At which pressure does the mean nearest-neighbour distance of Al2Cu9Ru (P-3m1) come to 2.423 Å, to within 0.002 Å? This question is addressed through PBEsol calculations carried out in VASP. The available settings are limited to 0, 2.5, 5, 7.5 and 10 GPa, and calculations at intermediate values are not possible.

The initial run was made at 0 GPa and produced 2.472 Å.

The value obtained so far is too high. Since pressure usually brings the atoms closer together, the next run was made at 5 GPa, which gives 2.447 Å.

A linear estimate from the last two results places the target at about 9.8 GPa. The run was made at 10 GPa, the closest setting available, and yielded 2.424 Å.

The result is within the tolerance, so no further runs are required.

The following table records each of these runs in the sequence in which it was performed.

```
pressure (GPa)  mean nearest-neighbour distance (Å)
0                                             2.472
5                                             2.447
10                                            2.424
```